Task: among 11 bismuth-doped crystals, find one with a substitution energy of 3.909 eV ± 0.200 eV. Candidates are calculated one by one with PET-OMat-S in UPET.

The table below lists the change in volume per atom for each candidate, as obtained in earlier calculations.

| candidate | crystal structure | defect | change in volume (%) |
|---|---|---|---|
| Mg3Pb3SeS5 | P3m1 | Bi-doped, cell of 48 atoms | -0.19 |
| NbN | NiAs type | Bi-doped, cell of 36 atoms | 2.33 |
| Si2Ge13Sn | P3m1 | Bi-doped, cell of 48 atoms | 1.59 |
| MgO2 | Pa-3 | Bi-doped, cell of 48 atoms | 3.62 |
| SrTi2PbO6 | P4mm | Bi-doped, cell of 40 atoms | 3.11 |
| Ca3GeO | Imma | Bi-doped, cell of 30 atoms | 1.61 |
| Ge2Sn | P-3m1 | Bi-doped, cell of 24 atoms | 1.58 |
| Al2Fe3Si3 | P-1 | Bi-doped, cell of 32 atoms | 4.22 |
| SiGe | P-3m1 | Bi-doped, cell of 32 atoms | 2.34 |
| Ge7Sn | P3m1 | Bi-doped, cell of 32 atoms | 1.22 |
| MgCdTe2 | P3m1 | Bi-doped, cell of 36 atoms | 0.73 |

Among bismuth-doped crystals, earlier results indicate that a larger change in volume per atom mostly goes with a higher substitution energy. The choice of candidates was guided by this.

Starting with Bi-doped SiGe, a substitution energy of 1.435 eV is obtained. Below target, hence a candidate with a larger change in volume per atom: Bi-doped Al2Fe3Si3 (change in volume per atom 4.22 %) gives 3.947 eV. The crystal sought is therefore this one. No further candidates were examined.